The question is which share of Pt replaced by Cu gives Pt (fcc) a density of 18.764 g/cm³, within a tolerance of 0.600 g/cm³. Each step is a calculation with MEAM, carried out in LAMMPS 22 Jul 2025. Runs are available at 0, 25, 50, 75 and 100 % and at no other settings.

At 100 %, the opening run comes out at 8.947 g/cm³.

Since the opening run was already at an extreme setting and fell short, the search could only move in one direction from there. It turned next to 75 %, which yields 12.591 g/cm³.

Fitting a straight line to the last two points puts the target near 33 %. At 25 %, the nearest setting available, the result is 18.737 g/cm³.

That falls inside the tolerance, which brings the search to a close.